The question is at which biaxial strain in the (0001) plane the effective hole mass of Sn2Se3S (P-3m1) reaches 0.580 mₑ, within 0.010 mₑ. I answered it with r2SCAN+D3(BJ) calculations in GPAW 26.7.0. The calculations can only be done at -1, -0.5, 0, +0.5 and +1 %. Any answer has to come from that set.

Starting at +1 %, the result is 0.862 mₑ. That first value was too high, and because it came from the setting at the edge of the range, there's just one direction left to try. 0 % came next and gave 0.585 mₑ. That's within the tolerance, so the search is done.